Using r2SCAN in VASP, we search for the thickness of a film with (110) faces that gives AlP (zinc blende) a band gap of 2.59 eV, within a tolerance of 0.05 eV. The crystal structures had been relaxed beforehand, using PBEsol. Only the settings 3.9, 7.7, 11.6 and 15.5 Å can actually be computed here.

The first run, at 15.5 Å, gives 1.54 eV. We started at the edge of the range and landed too low. From here the search can only go one way, so we try 11.6 Å. This gives 1.56 eV. Still short of the target, so we push on to 7.7 Å, which gives 1.70 eV. Closer, but short of the target, so the next run is at 3.9 Å, a bit further. Result: 2.60 eV. This is within the tolerance, and no further runs are needed.